Which of the crystals that contain barium has the required volume per atom?

We are given 10 crystals that contain barium and wish to find one whose volume per atom lies within 0.700 Å³ of 15.239 Å³. The volume per atom is computed for a single candidate at a time, with SevenNet-0 in SevenNet.

Each candidate's mean atomic mass is available in advance, and the values are set out below.

| candidate | structure | mean atomic mass (u) |
|---|---|---|
| Ba3NbGa3Si2O14 | P321 | 43.23 |
| BaTiO3 | cubic perovskite | 46.64 |
| Ba3Cd3SiGe2 | R32 | 102.51 |
| Ba3TaSn2O9 | P4/mmm | 64.96 |
| BaLaMn2Sb4 | I4mm | 109.14 |
| Ba2YCu3O7 | Pmmm | 51.25 |
| BaGe2O5 | P-1 | 45.32 |
| Ba2HfTiO6 | Amm2 | 59.70 |
| BaSrO4 | P4/mmm | 48.16 |
| Ba3SiGe2Sn3 | R32 | 104.61 |

Among crystals that contain barium, a higher mean atomic mass has mostly gone with a larger volume per atom in earlier results, and this guides which candidate to try.

1. We begin with Ba3SiGe2Sn3, and its volume per atom is found to be 32.766 Å³.
2. Too high, so a lower mean atomic mass is wanted. We take BaTiO3 (46.64 u), which yields 13.143 Å³.
3. A linear estimate from the last two results points to a mean atomic mass of roughly 52.83 u. Among those not yet tried, Ba2YCu3O7 lies nearest with 51.25 u, and we obtain 13.726 Å³.
4. A straight line through the last two results puts the target at a mean atomic mass of about 63.21 u. Of the candidates left, Ba3TaSn2O9 (64.96 u) comes nearest, and it gives 14.823 Å³.

This is the crystal we were looking for, so the search ends here.